This work finds, by PET-MAD-S 1.6+D3(BJ) calculations with UPET, the biaxial strain in the (0001) plane for which the mean nearest-neighbour distance of GaInSeS (P-3m1) equals 2.534 Å to within 0.002 Å. The accessible settings are limited to 0, +1.2, +2.4 and +3.6 %.

A first calculation at 0 % returns 2.498 Å. At this stage the result is too low. It is known that stretching a crystal usually moves its atoms apart. The search therefore moves to +1.2 %, which yields 2.510 Å. Following a straight line through the latest pair of runs points to roughly +3.6 %. The calculation at +3.6 % returns 2.535 Å. Reaching 2.535 Å at +3.6 %, the calculation meets the target.